Finding the biaxial strain in the (001) plane that gives PdPt2IrSi4 (Pm) a chosen density

The aim was to find the biaxial strain in the (001) plane that brings the density of PdPt2IrSi4 (Pm) to 11.247 g/cm³, within 0.020 g/cm³. I calculated it with r2SCAN in VASP. Calculations are possible at -1, 0, +1 and +2 % only, and at no other setting.

The first run, at +2 %, gives 10.998 g/cm³.
The current value is too low. From physics, stretching a crystal usually lowers its density. The next setting is therefore 0 %, and there the value is 11.250 g/cm³.
This is within the tolerance, so I ended the search here.
Between the runs, an interpolation puts exactly 11.247 g/cm³ at about +0.02 %.